Calculations with PET-OMAD-S in UPET are used to find the thickness of a film with (110) faces at which MoB4 (Immm) has a mean nearest-neighbour distance of 1.8331 Å, to within 0.0010 Å. The choice is limited to 7.6, 10.1, 12.6 and 15.2 Å, because runs were possible only at these settings.

At 15.2 Å, the first calculation gives 1.8532 Å. With the first run at the limit of the range and its value too high, only the settings on the far side were left to try. 10.1 Å came next and gave 1.8428 Å.

The last step went the right way but not far enough, so the next run is at 7.6 Å, further on. It gives 1.8333 Å. This is within the tolerance, so the search ended after three runs.